## Search over pressure for a wanted mean nearest-neighbour distance of MoAsBr (R3m)

Sought: the pressure at which MoAsBr (R3m) has a mean nearest-neighbour distance of 2.5447 Å, within 0.0005 Å. Calculations with PET-MAD-S 1.6+D3(BJ) in UPET 0.3.1. Calculations can be run at 0, 0.5, 1 and 2 GPa and at no other settings.

First run at 0 GPa gives 2.5550 Å. It is known that pressure usually brings the atoms closer together. With the value too high, this favours 0.5 GPa, which gives 2.5524 Å. By a straight line through the last two runs, the target lies at about 1.98 GPa. Run at 2 GPa, the nearest available: 2.5446 Å. The search is complete after three runs, as this result lies within tolerance.